The aim was to find the strain along [0001] under uniaxial stress at which NaNbS2 (P6_3/mmc) attained a volume per atom of 17.407 Å³ within 0.007 Å³. Calculations were performed with PET-OMat-S+D3(BJ) in UPET. Only the settings -1.5, -1, -0.5 and 0 % were available for the calculations.

At -1 %, the initial run resulted in 17.310 Å³. It is known that stretching a crystal usually gives it more volume. As the current value was too low, -0.5 % was tried next and yielded 17.358 Å³. A linear estimate from the last two runs placed the target near +0.01 %. The run at 0 %, the closest available setting, yielded 17.404 Å³. This value fell within the tolerance, so the search was concluded after three runs.